Which of these 12 crystals of space group Pc has a shear modulus of 85.2 GPa, within 3.0 GPa? I answered this with PET-OMat-S calculations in UPET, one candidate after another.

Below is the mean nearest-neighbour distance of each candidate, taken from earlier calculations.

```
candidate       mean nearest-neighbour distance (Å)
ZnCd2WN4                                      2.006
GaIn2SbAsP                                    2.574
MgAs3P                                        2.428
AlGaAg2Te4                                    2.699
HfVO4                                         1.936
Ga4SbAs2P                                     2.462
Zn2Cd2Hg2Se3S3                                2.510
Zn2SiSnN4                                     1.875
ZrHf2BCN                                      2.303
AlGa2InSb4                                    2.714
CsRbBr8                                       2.759
ZrVO4                                         1.937
```

The choice is guided by earlier results for crystals of space group Pc, where a larger mean nearest-neighbour distance has mostly come with a lower shear modulus.

Starting with HfVO4, I obtain a shear modulus of 92.5 GPa. Too high, so I move to a larger mean nearest-neighbour distance and pick ZrVO4 (1.937 Å). The result is 83.5 GPa. This crystal meets the target within the tolerance, and I stopped after two runs.